### Which share of Sn replaced by Ge gives Sn2O3 (R-3) the wanted band gap

The task for Sn2O3 (R-3) is to find the share of Sn replaced by Ge that brings its band gap to 2.94 eV, within 0.02 eV, using rev-vdW-DF2 calculations in VASP 6.6.1. Available settings for the runs: 0, 25, 50, 75 and 100 %, and no others.

At 50 %, the first calculation returns 2.68 eV.

The value lies below the target. Since one run cannot tell which direction helps, a second is made at 25 %, with 2.58 eV.

Since the value moved the wrong way, 75 %, on the other side, is tried next and gives 2.94 eV.

This meets the tolerance. Search finished.

For reference, here are the runs above in the sequence they were carried out.

```
share replaced (%),band gap (eV)
50,2.68
25,2.58
75,2.94
```